Using LDA in ABINIT, we look for a crystal with a minimum direct gap of 2.089 eV, within 0.060 eV, among 10 crystals of four elements. The candidates are calculated one by one. Before these calculations, all structures were relaxed with PBE+D3(BJ). The following table gives the known mean atomic mass for each candidate.

| candidate | mean atomic mass (u) |
|---|---|
| Al2GaB3N6 (Cm) | 20.01 |
| HfSnSe2S2 (P3m1) | 86.54 |
| ScNbP2Br2 (Pm) | 59.94 |
| NaAsNF (R3m) | 32.73 |
| ScNbP2I2 (Pm) | 75.60 |
| ZrMoTeO8 (P3m1) | 40.25 |
| Li2CuBr2Cl (P3m1) | 45.45 |
| LiAsNF (R3m) | 28.72 |
| SrHgPBr (Pmm2) | 99.77 |
| Zr2Hf2SnS10 (P-3m1) | 65.25 |

We pick candidates with one trend in mind. In earlier results for crystals of four elements, a higher mean atomic mass mostly came with a smaller minimum direct gap. Starting with LiAsNF, we get a minimum direct gap of 2.342 eV. We need a lower result, which points to a higher mean atomic mass. ZrMoTeO8, with 40.25 u, gives 3.037 eV. ZrMoTeO8 does not follow the rule of thumb and moves us away from the target. The mean atomic mass is only a rough guide, so we carry on. We need a lower result, which points to a higher mean atomic mass. Zr2Hf2SnS10, with 65.25 u, gives 1.342 eV. A straight line through the last two results puts the target at a mean atomic mass of about 54.23 u. Of the remaining candidates, ScNbP2Br2 (59.94 u) comes nearest, and it gives 0.823 eV. Unexpectedly, ScNbP2Br2 lands further from the target than before. The mean atomic mass alone does not decide the result. We keep searching. We need a higher result, which points to a lower mean atomic mass. Li2CuBr2Cl, with 45.45 u, gives 2.091 eV. This is within the tolerance, so this crystal is the one we were looking for.